The strain along [001] under uniaxial stress is varied until the volume per atom of ZrTiO4 (Cmmm) lies within 0.006 Å³ of 11.888 Å³. The volume per atom is obtained with PBE in the unnamed plane-wave code. Only the settings -1.5, -0.75, 0, +0.75 and +1.5 % are available for calculation.

At 0 %, the first run yields 11.848 Å³. The last result was too low. The relevant physical fact is that stretching a crystal usually gives it more volume. Accordingly, +0.75 % was chosen next. This run gave 11.877 Å³. The direction was right, but the step was short. At +1.5 %, further on, the result is 11.905 Å³. Between +0.75 % and +1.5 % there is no further setting to try. The results for these two settings enclose the target of 11.888 Å³. Neither is close enough to it. The best available choice is +0.75 %, which gives 11.877 Å³. A linear estimate puts the target at about +1.04 %.